Finding the share of Ni replaced by Co that gives Al4Ni3Pt (P4/mmm) the formation energy we want

The question here is simple: which share of Ni replaced by Co gives Al4Ni3Pt (P4/mmm) a formation energy of -0.6754 eV/atom, to within 0.0030 eV/atom? We answer it step by step with PBE calculations in CP2K. Only the following settings are available for the runs: 0, 33.3, 66.7 and 100 %.

Our first calculation is at 0 %. The result is -0.7134 eV/atom. Because the first run was already at an extreme setting and came out too low, only settings in the other direction remain. We therefore move to 33.3 %, which gives -0.6978 eV/atom.

Fitting a straight line to the last two runs puts the target at about 81 %. Running at the nearest available setting, 66.7 %, we obtain -0.6756 eV/atom. That falls within the tolerance, and the search is complete.